# Adjustment of biaxial strain in the (001) plane to reach a set strain normal to the plane for FePO4 (Cmcm)

This search determined the biaxial strain in the (001) plane at which the strain normal to the plane of FePO4 (Cmcm) equalled −0.64 % within 0.20 %, using PBE in VASP 6.6.1. The runs were restricted to the following settings: -2, -1, +1 and +2 %.

A first calculation at −1 % yielded 0.82 %.

It was known that a crystal that is stretched in a plane usually gets thinner across it. As the value was too high, +1 % was chosen next, and it gave −0.75 %.

This was within the tolerance, and the search ended.